The aim is to find, among 13 crystals of three elements, a crystal whose Debye temperature is 193.7 K within 20.0 K. Each candidate is calculated in turn with rSCAN in VASP. Earlier calculations provide the volume per atom for every candidate. The following table collects these values.

```
candidate                  volume per atom (Å³)
MgBe2P2 (P-3m1)                          14.169
YScN2 (P4/mmm)                           13.100
HfNF (half-Heusler)                      11.133
HfPtSi (half-Heusler)                    18.565
Ge4Se3S (Pm-3m)                          21.588
Pb2TeS (P4/mmm)                          30.931
MgCdO2 (P4/mmm)                          11.578
TiPtGe (half-Heusler)                    17.541
Si4GeSn (I-4m2)                          22.753
HfSiC2 (P3m1)                            13.037
Al4SbAs3 (P-43m)                         24.431
Ti3AuC (Pm-3m)                           14.421
HfPbO3 (cubic perovskite)                13.934
```

Earlier results are available for crystals of three elements. They show that the Debye temperature mostly falls as the volume per atom rises, so a larger volume per atom points to a lower Debye temperature. This guides the selection. Candidate 1 is YScN2. Its Debye temperature is 742.0 K. Since the value is too high, Pb2TeS is taken next for its larger volume per atom of 30.931 Å³. The result is 202.0 K. The crystal therefore meets the target. No further candidates were examined.